### Biaxial strain in the (110) plane as a means of setting the Fermi velocity of Ni3Si (Cu3Au type)

At what biaxial strain in the (110) plane does the Fermi velocity of Ni3Si (Cu3Au type) reach 1.694 ×10⁵ m/s, within 0.004 ×10⁵ m/s? We answer this with MS2 calculations in VASP. Runs are limited to -2, -1, 0, +1 and +2 %, and no intermediate settings are available.

We begin at +2 %, which gives 1.659 ×10⁵ m/s.
A value that is too low at the outermost setting leaves only one direction for the search. The next run therefore used +1 %, and the value obtained was 1.661 ×10⁵ m/s.
Since the last step moved toward the target but fell short, the next setting is 0 %, further along. The result is 1.675 ×10⁵ m/s.
The last two results define a straight line that meets the target at about −1.4 %. At −1 %, the nearest setting available, the value is 1.695 ×10⁵ m/s.
The result is within the tolerance of the target value, so no further runs are needed.